**Sr2MgWO6 (I4/m): finding the biaxial strain in the (001) plane that gives the wanted volume per atom**

The volume per atom of Sr2MgWO6 (I4/m) should come to 12.14 Å³ (tolerance 0.02 Å³). The biaxial strain in the (001) plane is varied, and each setting is calculated with PBEsol in VASP. Calculations are limited to -1, 0, +1 and +2 %.

Starting at 0 %, the calculation gives 12.30 Å³.

So far the value is too high. Known from physics: stretching a crystal usually gives it more volume. Next run uses −1 % and gives 12.15 Å³.

This meets the target of 12.14 Å³. Search ends.